Finding the biaxial strain in the (010) plane that gives HfCd4SnO8 (P2/m) a chosen band gap

The aim is to set the biaxial strain in the (010) plane so that HfCd4SnO8 (P2/m) reaches a band gap of 0.68 eV, to within 0.01 eV. Calculations with PBEsol in CP2K 2026.2 are used for this. Before these calculations, each crystal structure had been relaxed with PBE. Calculations can be run at -1, -0.5, 0, +0.5 and +1 %, and at no other setting.

The first run is at 0 %. It gives 0.72 eV. That is too high. A second point is needed to see the trend. At +0.5 % the value is 0.68 eV. The result falls within the tolerance. No further runs are needed.